For CaMgC2O6 (R-3), the minimum direct gap is to be brought to 5.446 eV, within 0.007 eV, by choice of pressure. Each run is a calculation with PBEsol in VASP. Only the following settings are available for calculation: 0, 4, 8 and 12 GPa.

The first run, at 4 GPa, gives 5.467 eV.

This is too high. One run does not show which way to go, so a second run is made at 8 GPa. It gives 5.494 eV.

A straight line through the last two runs reaches the target at about 0.9 GPa. The nearest available setting is 0 GPa, which gives 5.433 eV.

Between 0 GPa and 4 GPa there is no further setting, and the target 5.446 eV falls between their results. Neither is within the tolerance. The best available setting is 0 GPa, which gives 5.433 eV. Interpolating linearly gives an estimate of about 1.5 GPa.

The runs described above are listed below in the order in which they were made.

```
pressure (GPa)  minimum direct gap (eV)
4                                 5.467
8                                 5.494
0                                 5.433
```